We look for the pressure that brings the volume per atom of Zn3CdTe2Se2 (Pm) to 26.61 Å³, to within 0.04 Å³, with MACE-MPA-0+D3(BJ) calculations run in MACE. Calculations are limited to the settings 0, 0.5, 1 and 1.5 GPa.

A first calculation at 0 GPa yields 26.89 Å³.
The value so far is too high. Since pressure lowers the volume per atom, the next setting is 1 GPa, which gives 26.38 Å³.
A straight line through the last two results points to roughly 0.55 GPa. We take 0.5 GPa, the nearest setting available, and get 26.63 Å³.
That meets the target 26.61 Å³ within the tolerance. Search complete after three runs.